A target in-plane stress of 1.198 GPa, with a tolerance of 0.300 GPa, is set for Mg4TeSe3 (Pm-3m). The required biaxial strain in the (111) plane is located by calculations with PBEsol in VASP. No settings other than -2, -1, +1 and +2 % can be used for runs.

The initial calculation is performed at −1 % and yields −1.296 GPa.

The value obtained so far is too low. Since more stretching needs more tensile stress, +1 % was run next, and 1.201 GPa was obtained. The target of 1.198 GPa is thereby met within the tolerance. No further runs are needed.